Here is the question. At which biaxial strain in the (001) plane does the density of SrCaHfAlO6 (F-43m) reach 6.11 g/cm³, within 0.02 g/cm³? We answer it with PBE calculations in Quantum ESPRESSO. The catch is that runs exist for -4.5, -3, -1.5 and 0 % and for nothing in between.

Start with 0 %. The value comes out at 5.78 g/cm³. Right now we are too low. From physics, stretching a crystal usually lowers its density. So the next run should use -1.5 %. That run gives 5.90 g/cm³. Draw a straight line through the last two runs. It hits the target at about -4.1 %. The nearest setting we can use is -4.5 %, and it gives 6.12 g/cm³. This meets the target 6.11 g/cm³ within the tolerance. No more runs are needed.